**The band gap of crystals of space group C2/c and the choice of a suitable crystal**

Among 9 crystals of space group C2/c, one is sought whose band gap equals 3.50 eV within 0.20 eV. The candidates are calculated one after the other with LAK in VASP 6.6.1. The structures entering these calculations were taken from an earlier relaxation with PBEsol. For each candidate, the already known mean atomic mass is listed below.

| candidate | mean atomic mass (u) |
|---|---|
| Sc2AlN3 | 26.49 |
| ScTaO4 | 48.32 |
| SrC2S2N2 | 29.11 |
| Pb2TeS5 | 87.79 |
| Sr2TeO5 | 47.85 |
| AgSe | 93.42 |
| Ca2TeO5 | 35.97 |
| NaNiTe2 | 84.22 |
| KSbO2 | 48.21 |

The choice is guided by earlier results for crystals of space group C2/c: where the mean atomic mass is higher, the band gap mostly takes a smaller value.

The first candidate is NaNiTe2, whose band gap comes out as 0.00 eV. The value is too low. Taking Ca2TeO5 next, whose mean atomic mass is 35.97 u and thus lower, gives 3.40 eV. The search is thus complete: this crystal meets the requirement within the tolerance.